I search for the biaxial strain in its plane that brings the minimum direct gap of W2Se3S (single layer) to 1.657 eV ± 0.010 eV, calculating with PBEsol in GPAW. The settings I can compute are limited to 0, +0.5, +1 and +2 %.

Run one, at 0 %: 1.693 eV. My first run used the setting at one end of the range, and its result came out too high. That leaves only settings on one side, so I ran +0.5 % next, which gives 1.657 eV. This meets the target within the tolerance, which ends the search after two runs.